This search looked for an ionisation energy of 5.11 eV, within 0.05 eV, among 11 films with (11-20) faces. The ionisation energy was computed candidate by candidate with LDA in VASP 6.6.1. All structures were taken from prior relaxations with PBE.

The band gap of each candidate was known from earlier calculations and is listed below.

| candidate | crystal structure | film | band gap (eV) |
|---|---|---|---|
| BeCdTeSe(11-20) | P3m1 | 12.5 Å | 1.395 |
| Al2CS(11-20) | P3m1 | 6.9 Å | 1.450 |
| GePb3C2(11-20) | P3m1 | 4.0 Å | 0.482 |
| Mg2AsI(11-20) | R3m | 8.8 Å | 1.194 |
| KCaCO3F(11-20) | P-6m2 | 12.9 Å | 3.854 |
| HgCdSe2(11-20) | P3m1 | 4.4 Å | 1.630 |
| Al2InP3(11-20) | P3m1 | 6.0 Å | 0.565 |
| Sr2H3I(11-20) | P-3m1 | 4.2 Å | 2.851 |
| CsRbI2(11-20) | – | 11 Å, Rb at the surface | 3.230 |
| Ge2Sn(11-20) | P-3m1 | 8.6 Å, H-capped | 0.495 |
| GeSn3(11-20) | P3m1 | 6.8 Å, H-capped | 1.162 |

Earlier data on films with (11-20) faces linked a larger band gap with a higher ionisation energy in most cases. This relation, limited to films with (11-20) faces, directed the search.

For BeCdTeSe(11-20), the first candidate, the result was 5.70 eV. Too high. A smaller band gap was sought, and Ge2Sn(11-20), at 0.495 eV, gave 4.62 eV. From the last two points, a straight line gave about 0.903 eV for the band gap at the target. GeSn3(11-20), with 1.162 eV, was nearest among those left and gave 5.12 eV. It matched 5.11 eV within the tolerance, which identified it as the crystal looked for. The search took three runs.